The target is a minimum direct gap of 4.767 eV, within 0.200 eV, among 14 crystals of four elements. We evaluate the candidates singly with HSE06 in VASP 6.6.1. The structures come from a prior relaxation with LDA.

The table lists the mean atomic mass of each candidate, which is already known.

| candidate | structure | mean atomic mass (u) |
|---|---|---|
| ZrTiPb2O6 | R3m | 64.9 |
| Na2H2SO | Pm | 16.0 |
| NaLaTi2O6 | P4/mmm | 35.4 |
| YSc6GaN8 | Pm | 33.8 |
| Cs2Sn2Br3Cl3 | Cm | 84.9 |
| Sc2TiZnO6 | R3 | 29.9 |
| Zr2HfTiO8 | Pmm2 | 44.7 |
| ZrHf2TiS8 | P-42m | 62.7 |
| YScInN3 | P3m1 | 48.5 |
| Ge4Te2SeS | C2/m | 82.1 |
| Sr2ZrSnO6 | P4/mmm | 48.1 |
| Hf2NbIrO8 | Cmm2 | 64.2 |
| Sr2HfPbO6 | Amm2 | 65.7 |
| LaYAl2O6 | R32 | 37.8 |

Among crystals of four elements, a higher mean atomic mass mostly goes with a smaller minimum direct gap, according to earlier results. The search uses this to pick the next candidate.

We begin with NaLaTi2O6, which gives 3.663 eV.

Too low. The next candidate, Na2H2SO, has a lower mean atomic mass (16.0 u) and yields 4.759 eV.

The search therefore ends with this crystal after two runs.